The aim is to find the share of Si replaced by Ge at which NaGaSi2O6 (C2/c) has a lattice parameter b of 8.7765 Å, within 0.0050 Å. The lattice parameter b is calculated with PBEsol in VASP 6.6.1. Only the settings 0, 25, 50, 75 and 100 % are accessible to the calculations.

The search starts at 100 %, which gives 8.8177 Å. The first run used the outermost setting and gave a value that is too high. Only settings on one side remain, so the next run uses 50 %. It gives 8.7758 Å. The value is within the tolerance. The search ends. Interpolation between the runs places an exact value of 8.7765 Å at about 50.8 %.